For AlGaIn2N4 (Cm), the biaxial strain in the (001) plane is varied until the calculated volume per atom equals 13.729 Å³ within 0.030 Å³. All runs use PBE in SIESTA. Calculations are available only at the settings -1, 0, +1 and +2 %.

The first run, at 0 %, gives 13.639 Å³. The value so far is too low. Since stretching a crystal usually gives it more volume, the next run used +2 %, which gave 13.954 Å³.

A straight line through the last two runs reaches the target at about +0.6 %. The nearest available setting is +1 %, which gives 13.798 Å³. The search ends without a suitable setting. The target of 13.729 Å³ falls between the results for the neighbouring settings 0 % and +1 %, yet both lie outside the tolerance. The nearest result is that of +1 %, at 13.798 Å³, and linear interpolation places the target at about +0.6 %.